Crystals of space group I-42d: search by band gap

Among 12 crystals of space group I-42d, a crystal is sought whose band gap is 2.244 eV ± 0.100 eV. Candidates are calculated one by one with r2SCAN in the unnamed plane-wave code. Earlier calculations give the following values of volume per atom for the candidates.

```json
[
  {"candidate": "ZnSiAs2", "volume per atom (Å³)": 21.5},
  {"candidate": "CdSiBi2", "volume per atom (Å³)": 33.6},
  {"candidate": "CaLa2S4", "volume per atom (Å³)": 23.6},
  {"candidate": "Zn2SeS", "volume per atom (Å³)": 21.1},
  {"candidate": "MgGeP2", "volume per atom (Å³)": 22.1},
  {"candidate": "ZnSnAs2", "volume per atom (Å³)": 25.3},
  {"candidate": "LiGaS2", "volume per atom (Å³)": 20.0},
  {"candidate": "CaLa2Se4", "volume per atom (Å³)": 26.6},
  {"candidate": "ZnCN2", "volume per atom (Å³)": 13.1},
  {"candidate": "TlAgSe2", "volume per atom (Å³)": 29.3},
  {"candidate": "CaSiAs2", "volume per atom (Å³)": 24.1},
  {"candidate": "GeS2", "volume per atom (Å³)": 24.2}
]
```

For crystals of space group I-42d, earlier results indicate that the band gap is mostly smaller where the volume per atom is larger. The search uses this as a guide.

Starting with LiGaS2, the calculated band gap is 3.626 eV.

Too high. Next: ZnSnAs2, with a larger volume per atom (25.3 Å³). Result: 0.332 eV.

From a straight line through the two latest results, the volume per atom sought is about 22.2 Å³, so MgGeP2, whose volume per atom of 22.1 Å³ is nearest among those remaining, is calculated next. It gives 1.733 eV.

A linear estimate gives about 20.9 Å³ for the volume per atom required. Among the candidates not yet calculated, Zn2SeS is closest at 21.1 Å³. Its result is 2.240 eV.

This crystal is the one sought, and the search ends after four runs.